Which biaxial strain in the (0001) plane brings the in-plane stress of ReMoSe2S2 (P-6m2) to 1.512 GPa, within 0.200 GPa? Calculations with r2SCAN+D3(BJ), carried out in VASP 6.6.1, settle this. Calculations can be run only at the settings -1, -0.5, +0.5 and +1 %.

A first calculation at +0.5 % gives 0.756 GPa. At this stage the value is too low. Because more stretching needs more tensile stress, the search moves to +1 %. The result is 1.450 GPa. This value is close enough to the target of 1.512 GPa. No further run is needed.